To find which of 11 crystals of space group P4/mmm reached a Young's modulus of 165 GPa, within 6 GPa, candidates were calculated singly with PBE in Quantum ESPRESSO 7.5.

For each candidate, the volume per atom was known from previous calculations. These values are collected in the following table.

<table>
<tr><th>candidate</th><th>volume per atom (Å³)</th></tr>
<tr><td>AgPt</td><td>16.517</td></tr>
<tr><td>La2PN</td><td>23.584</td></tr>
<tr><td>BaSrSO</td><td>25.651</td></tr>
<tr><td>CuGePF</td><td>15.321</td></tr>
<tr><td>MgCdO2</td><td>11.972</td></tr>
<tr><td>GeSnS2</td><td>22.666</td></tr>
<tr><td>BaSrSeO</td><td>27.681</td></tr>
<tr><td>MgZnO2</td><td>9.905</td></tr>
<tr><td>Cd2SeS</td><td>22.046</td></tr>
<tr><td>HfTiCN</td><td>11.084</td></tr>
<tr><td>BaSrTeO</td><td>32.026</td></tr>
</table>

For crystals of space group P4/mmm, earlier results suggested that a larger volume per atom usually meant a lower Young's modulus, so the search followed that lead.

La2PN was calculated first. Its Young's modulus came to 133 GPa. The result fell short, so a crystal with a smaller volume per atom came next. Cd2SeS, at 22.046 Å³, gave 80 GPa. The result for Cd2SeS moved away from the target, against the rule of thumb, so the volume per atom was not all that counted. The search went on. Since the value was below the target, AgPt was tried next, with a smaller volume per atom of 16.517 Å³. The result was 115 GPa. Too low, and the search moved to a smaller volume per atom, choosing MgCdO2 (11.972 Å³), which gave 167 GPa. This was the crystal in question, since its value lay within the tolerance of the target.